The question is which of 14 crystals of space group R3m that contain arsenic reaches a bulk modulus of 68.70 GPa, within 1.00 GPa. I compute the candidates one by one with PBEsol in the unnamed plane-wave code.

From earlier calculations, I already have the mean nearest-neighbour distance for every candidate:

| candidate | mean nearest-neighbour distance (Å) |
|---|---|
| Ga4In4Bi3SbAs4 | 2.5647 |
| AlInAs2 | 2.4975 |
| Ga4BSb2As3 | 2.4059 |
| In5SbAsP3 | 2.5863 |
| Al5Sb4As | 2.6003 |
| Al4SbAsP2 | 2.4197 |
| In5Sb4As | 2.7635 |
| Ga5Sb4As | 2.5843 |
| Cu3AsSe3S | 2.2975 |
| Al4CdAs4Se | 2.4628 |
| Al2GaIn2As5 | 2.4858 |
| Al3In2AsP4 | 2.4036 |
| Ga5SbAsP3 | 2.3960 |
| MgSnAsP | 2.5148 |

Earlier results for crystals of space group R3m that contain arsenic show that those with a larger mean nearest-neighbour distance mostly have a lower bulk modulus. I used this to choose among the candidates. Al2GaIn2As5 comes first, and its bulk modulus is 63.76 GPa. The last result falls short, so I turn to Al4SbAsP2, whose mean nearest-neighbour distance of 2.4197 Å is smaller. This gives 72.02 GPa. A linear estimate from the last two results points to a mean nearest-neighbour distance near 2.4463 Å. The closest remaining candidate is Al4CdAs4Se, at 2.4628 Å, which gives 67.81 GPa. It matches the target of 68.70 GPa, so the search ends with this crystal.